### Choosing the share of Se replaced by S that gives As2Se3 (C2/m) its target mean nearest-neighbour distance

Which share of Se replaced by S gives As2Se3 (C2/m) a mean nearest-neighbour distance of 2.408 Å, within 0.008 Å? Runs with PBE+D3(BJ) in VASP 6.6.1 settle this. We may carry out runs at 0, 33.3, 66.7, 83.3 and 100 % and at no intermediate or additional settings.

A first calculation at 0 % yields 2.538 Å.

The first run, at the outermost setting, gave a value that is too high. With that, the search can only move in one direction. Next comes 66.7 %, with a result of 2.428 Å.

A straight line through the two latest results meets the target near 79 %, so the next run is at 83.3 %: 2.403 Å.

The result agrees with the target of 2.408 Å within the tolerance, so no further runs are needed.